### Search over biaxial strain in the (001) plane for a target Fermi velocity of AlCu3 (Fm-3m)

It is to be determined at which biaxial strain in the (001) plane the Fermi velocity of AlCu3 (Fm-3m) is 11.938 ×10⁵ m/s, with a tolerance of 0.004 ×10⁵ m/s. LDA (VWN) calculations in FLEUR are used for this. Before the values were calculated, the structures were relaxed with PBEsol. Only the settings 0, +0.8, +1.6 and +2.4 % are available for the runs.

A first run was made at +2.4 %, giving 11.859 ×10⁵ m/s. Since the first run, at an extreme setting, gave a value that was too low, the settings on one side only are left. The next run is made with +0.8 %, giving 11.929 ×10⁵ m/s. Since the last step moved in the right direction but fell short, a run further on, at 0 %, was made and gave 11.941 ×10⁵ m/s. As the target is reached within the tolerance, the search is stopped. Three runs were made in all. Interpolation between the runs places the exact value of 11.938 ×10⁵ m/s at about +0.200 %.